This search aimed to find, among 8 oxygen-doped crystals, one whose change in volume per atom came within 0.1 % of 1.4 %. Each candidate was calculated in turn with PBE using Quantum ESPRESSO. Before the search, the distance to the site's neighbours of every candidate was available from earlier work, and these values were tabulated as follows.

```
candidate,crystal structure,defect,mean distance to neighbours (Å)
Ga2PN,P-4m2,"O-doped, cell of 32 atoms",2.18
Sc5AlN6,C2/m,"O-doped, cell of 24 atoms",2.27
AlGa2AsP2,Imm2,"O-doped, cell of 30 atoms",2.27
ScInN2,P3m1,"O-doped, +3.6% biaxial strain in the (0001) plane, cell of 36 atoms",2.23
C,diamond,"O-doped, cell of 54 atoms",1.73
NaBiF4,R-3m,"O-doped, cell of 24 atoms",2.05
Zr4C3N,R-3m,"O-doped, cell of 32 atoms",2.40
YSc2N3,Immm,"O-doped, cell of 30 atoms",2.37
```

For oxygen-doped crystals, a larger distance to the site's neighbours had mostly coincided with a smaller change in volume per atom in earlier results, so candidates were selected with this in mind. First, O-doped NaBiF4 was calculated, with a result of -0.2 %. To bring the value up, the search moved to a smaller distance to the site's neighbours: O-doped C, with 1.73 Å, gave 1.4 %. With this result the crystal being looked for had been found, after two runs.